This memo tracks a search through 10 crystals that contain oxygen for an elastic constant C44 of 43 GPa, within 2 GPa. Each candidate is run separately with SevenNet-0 in SevenNet.

We already have the formation energy of every candidate from earlier calculations. The table sums it up.

| candidate | formation energy (eV/atom) |
|---|---|
| ScAlAg2O4 (P-3m1) | -2.10 |
| Ba2HfTiO6 (P4/mmm) | -3.27 |
| BaSr2Nb3O9 (P4/mmm) | -2.80 |
| MgTiO3 (R-3c) | -2.88 |
| Sr2TiPbO6 (P4mm) | -2.41 |
| AlCuO2 (R3m) | -1.68 |
| Ca6SeSO4 (P-3m1) | -2.53 |
| Mg6CdO7 (I4/mmm) | -2.43 |
| SrHfO3 (cubic perovskite) | -3.40 |
| Zn2Al3InO8 (R-3m) | -2.33 |

The choice is guided by earlier results for crystals that contain oxygen, where a higher formation energy usually came with a lower elastic constant C44.

1. The first candidate is Ca6SeSO4, and its elastic constant C44 comes out at 51 GPa.
2. The result is above target, so a higher formation energy is called for. Sr2TiPbO6 has -2.41 eV/atom and comes out at 43 GPa.

The search is done, since this crystal is the match. Total: two runs.